Exercise: which of 11 films that contain magnesium has an electron affinity of 2.2 eV, within 0.1 eV? The electron affinity is calculated one candidate at a time with HSE06 in the unnamed code. All structures had been relaxed with PBE before these calculations were made.

For each candidate, the band gap from earlier calculations is:

| candidate | crystal structure | film | band gap (eV) |
|---|---|---|---|
| ScAlMgO4(11-20) | R3m | 6.5 Å | 5.11 |
| MgCd3O4(010) | Cm | 8.9 Å | 2.22 |
| Mg2SnO4(100) | Pbam | 5.2 Å | 3.49 |
| MgZn3Se2S2(11-20) | P3m1 | 10.0 Å | 3.21 |
| MgZn2O3(010) | – | 15 Å, Zn at the surface | 3.19 |
| MgTiO3(0001) | – | 9 Å, Ti at the surface | 3.62 |
| Mg2ZnO3(010) | Immm | 8.6 Å | 3.94 |
| MgSnO3(11-20) | R-3 | 10.7 Å | 2.78 |
| Mg2TiSiO6(0001) | – | 9 Å, Si at the surface | 5.07 |
| Mg2TiSnO6(0001) | – | 9 Å, Sn at the surface | 3.59 |
| Mg2TiGeO6(0001) | – | 9 Å, Ge at the surface | 5.08 |

The choice is guided by a trend seen in earlier results for films that contain magnesium: a larger band gap mostly comes with a smaller electron affinity. The first candidate is ScAlMgO4(11-20). Its electron affinity comes out as 1.7 eV. This is too low, so a crystal with a smaller band gap is tried next: Mg2TiSiO6(0001), whose band gap is 5.07 eV. It gives 3.3 eV. The value exceeds the target, so the choice moves to a larger band gap. Mg2TiGeO6(0001) (5.08 eV) gives 3.2 eV. The search stops here after three runs. The rule and the data collected up to this point place the band gap of the wanted crystal between 5.08 eV and 5.11 eV, and none of the remaining candidates falls in that range. Of all results, ScAlMgO4(11-20)'s value of 1.7 eV came closest.